Finding a crystal with a chosen band gap among crystals that contain indium

Out of 14 crystals that contain indium, the goal is one with a band gap of 1.0 eV, within 0.1 eV. Candidates are calculated one after another with PBE in VASP. Earlier calculations give the following mean nearest-neighbour distances for the candidates:

| candidate | structure | mean nearest-neighbour distance (Å) |
|---|---|---|
| AlInCu2O4 | Pnnm | 1.910 |
| AlGa2In3N6 | P31m | 1.986 |
| In2Cu3PdSn2 | Pm | 2.705 |
| AlInO3 | Cc | 1.839 |
| LuScAlInO6 | R3 | 2.018 |
| In2CdTe2Se2 | Aem2 | 2.710 |
| ScAl2InN4 | P-42m | 1.983 |
| GaIn3N4 | Cm | 2.075 |
| LiIn | Fd-3m | 2.987 |
| In3Au7Sn2Bi3 | P3m1 | 2.899 |
| Ca2In2O5 | Ima2 | 2.149 |
| Al5InWO12 | P1 | 1.895 |
| In5BN6 | Pmm2 | 1.976 |
| ScGaIn2O6 | P-6m2 | 2.059 |

For crystals that contain indium, previous results suggest that the mean nearest-neighbour distance and the band gap tend to move in opposite directions. So a candidate with a larger mean nearest-neighbour distance is likely to have a smaller band gap.

For LiIn, the first one tried, the band gap is 0.0 eV. Too low. A smaller mean nearest-neighbour distance should help, so In2Cu3PdSn2 is next, with a mean nearest-neighbour distance of 2.705 Å, and it gives 0.0 eV. The result is below the target, so I moved to a crystal with a smaller mean nearest-neighbour distance, namely Ca2In2O5 (2.149 Å). That gives 1.0 eV. So this crystal is the one, found after three runs.